Using VASP 6.6.1 and PBEsol, we sought the biaxial strain in the (001) plane at which the density of Zr2NiPt (Amm2) comes to 10.244 g/cm³, with a tolerance of 0.020 g/cm³. We can run at -1.5, -0.75, 0, +0.75 and +1.5 % and at no other setting.

Starting at 0 %, we obtain 10.310 g/cm³. +1.5 % is run next, because the value is too high and stretching a crystal usually lowers its density. It gives 10.160 g/cm³. From a straight line through the last two runs, the estimate is +0.66 %. The run at +0.75 %, nearest to it, gives 10.232 g/cm³. This lies close enough to the target of 10.244 g/cm³, and the search is complete after three runs.